**Looking for the right minimum direct gap among films with (110) faces that contain oxygen**

We are looking for a crystal with a minimum direct gap of 3.1 eV, within 0.1 eV, among 11 films with (110) faces that contain oxygen. The minimum direct gap of each candidate is calculated with PBEsol in the unnamed code, one by one.

The mean nearest-neighbour distance of every candidate is known from previous calculations. Here they are:

| candidate | crystal structure | film | mean nearest-neighbour distance (Å) |
|---|---|---|---|
| GaPO4(110) | C222_1 | 5.0 Å | 1.60 |
| Ba2YNbO6(110) | Fm-3m | 6.0 Å | 2.10 |
| LaTaO4(110) | Cmc2_1 | 3.8 Å | 1.96 |
| ZrO2(110) | P2_1/c | 10.9 Å | 2.04 |
| Sr2HfSiO6(110) | Fm-3m | 8.2 Å | 1.95 |
| TaBO4(110) | I4_1/amd | 13.2 Å | 1.57 |
| PaYO4(110) | I4_1/amd | 3.8 Å | 2.14 |
| Sr2SnO4(110) | Cmce | 13.0 Å | 2.14 |
| Sn3Se3S2O(110) | – | 8 Å, O at the surface | 2.41 |
| ThSiO4(110) | I4_1/amd | 5.0 Å | 1.76 |
| ZrTiO4(110) | C2/m | 3.7 Å | 1.85 |

Past results for films with (110) faces that contain oxygen point the way, since a larger mean nearest-neighbour distance in these crystals has mostly come with a smaller minimum direct gap.

1. First up is ZrTiO4(110), and its minimum direct gap is 3.8 eV.
2. That is too high, so the next pick has a larger mean nearest-neighbour distance: LaTaO4(110), at 1.96 Å. It gives 4.3 eV.
3. LaTaO4(110) breaks the rule of thumb. Its result lies further from the target, which shows that the mean nearest-neighbour distance alone does not decide the outcome. With the result too high, PaYO4(110) is chosen for its larger mean nearest-neighbour distance of 2.14 Å. It yields 3.1 eV.

With this result, the search is over: this is the crystal we wanted, found after three runs.